This section determines the biaxial strain in the (0001) plane for which the strain normal to the plane of BaHfAl6Ni4 (P6/mmm) is 1.82 % within 0.20 %. All runs use SevenNet-0 in SevenNet. Runs are available at -2.4, -1.2, +1.2 and +2.4 % and at no intermediate or further settings.

A first run at +2.4 % results in −1.78 %. It is known that a crystal that is stretched in a plane usually gets thinner across it. With the current value too low, this points to +1.2 % as the next setting. The run gave −0.87 %. A linear estimate from the last two results gives about −2.3 %. The closest setting that can be used is −2.4 %, and it gives 1.70 %. This is sufficiently close to the target of 1.82 %, so the search ends after three runs.